We look for the share of Al replaced by In that brings the lattice parameter c of YAl3N4 (Cmmm) to 3.4028 Å (tolerance 0.0200 Å), calculating with PBE in VASP 6.6.1. The available settings are 0, 33.3, 66.7 and 100 %, and no others.

Run one is at 0 % and yields 3.0809 Å. Too low on the first run, at the edge of the range. Only one direction is left to search. With 66.7 %, the result is 3.3005 Å. Going by a straight line through the last two results, the target should be near 98 %. At 100 %, the nearest setting, we get 3.4010 Å. Good enough. The search is finished.